## A wanted band gap and where to find it among crystals that contain palladium

We now ask which of 12 crystals that contain palladium has a band gap of 1.65 eV, within 0.07 eV, calculating the band gap for one candidate at a time with PBE in ABINIT. Before starting, we list the formation energy of each candidate, which is known from earlier calculations.

| candidate | structure | formation energy (eV/atom) |
|---|---|---|
| CsKPdBr4 | Pmmm | -1.29 |
| ScTaPd2Sn2 | R3m | -0.55 |
| Pd3Ir | Cu3Au type | 0.15 |
| Zn2AuPd | Heusler | -0.38 |
| Li2PdH4 | I4/mmm | -0.30 |
| Ti2PdPtSiGe | P-4m2 | -0.77 |
| BaPd2As2 | I4/mmm | -0.75 |
| Ag2PdSn | Heusler | -0.08 |
| KAgPdBr4 | Pmmm | -0.77 |
| Cs4PdPtF12 | R-3m | -2.16 |
| PdPtSi | P-43m | -0.67 |
| Rb4PdPtF12 | R-3m | -2.14 |

Since earlier results for crystals that contain palladium mostly pair a higher formation energy with a smaller band gap, we can use the formation energy to steer the search among these candidates.

Our first choice is Li2PdH4, for which we obtain 1.32 eV.

To raise the result, a candidate with a lower formation energy is selected: PdPtSi (-0.67 eV/atom), giving 0.00 eV.

The result for PdPtSi moved away from the target, against the rule of thumb, so the formation energy is evidently not all that counts. We nevertheless continue the search. Since the value is too low, the search turns to a lower formation energy, choosing Cs4PdPtF12 (-2.16 eV/atom). It gives 1.71 eV.

Since this is within the tolerance of the target, this crystal is the one we were looking for.